Calculations with r2SCAN in VASP were used to find the strain along [0001] under uniaxial stress that brings the volume per atom of ThAl2 (P6/mmm) to 23.558 Å³ within 0.020 Å³. The computed settings are restricted to -1.2, 0, +1.2 and +2.4 %.

The first run, at 0 %, gives 23.418 Å³. The value obtained so far is too low, and stretching a crystal usually gives it more volume. The search therefore moved to +1.2 %, where the result is 23.551 Å³. With this result inside the tolerance, the search is complete. It required two runs.